# A search over biaxial strain in the (001) plane for a target volume per atom of HfTi3Si4 (Pm)

Using SevenNet-0 in SevenNet, we look for the biaxial strain in the (001) plane at which the volume per atom of HfTi3Si4 (Pm) comes to 15.44 Å³, with a tolerance of 0.02 Å³. Only the settings -2, -1, 0, +1 and +2 % are open to us for calculations.

The search starts at 0 %, where the result is 15.57 Å³. So far the result is too high. We know that stretching a crystal usually gives it more volume. This points to -2 %, which yields 15.33 Å³. A linear estimate from the last two points puts the target at about -1.1 %. The closest setting available is -1 %, and it yields 15.45 Å³. The search stops here, with three runs in total, because this value matches 15.44 Å³ closely enough.

The following table summarises each run of this search in the order it takes place.

```
strain (%)  volume per atom (Å³)
0                          15.57
-2                         15.33
-1                         15.45
```